# Search among crystals of space group R-3m for a crystal with a prescribed effective electron mass

Calculations with FLEUR MaX-R8.1 at the WC level were carried out candidate by candidate to find which of 10 crystals of space group R-3m has an effective electron mass of 0.442 mₑ within 0.020 mₑ. All calculations were carried out on structures that had been relaxed beforehand using PBEsol. Earlier calculations provide the band gap for every candidate, as summarized below.

| candidate | band gap (eV) |
|---|---|
| NaTlO2 | 0.659 |
| LiGaO2 | 3.974 |
| KYSe2 | 1.793 |
| KYO2 | 3.993 |
| CaPb3Se2S2 | 0.602 |
| ScInN2 | 1.835 |
| Na4LiF5 | 6.421 |
| NaLaSe2 | 2.059 |
| Ca2PBr | 1.427 |
| KYS2 | 2.181 |

For crystals of space group R-3m, earlier results indicate that the effective electron mass is mostly larger where the band gap is larger. We use this to guide the choice.

Calculated first, NaLaSe2 has an effective electron mass of 0.568 mₑ. Being too high, this led us to a candidate with a smaller band gap, namely NaTlO2 (0.659 eV), for which the calculation gives 0.230 mₑ. On a linear estimate, the target should be met at a band gap near 1.537 eV. Ca2PBr, with a band gap of 1.427 eV, is the nearest of the remaining crystals and gives 0.447 mₑ. As this value agrees with 0.442 mₑ within the tolerance, this is the crystal sought, and the search ends here.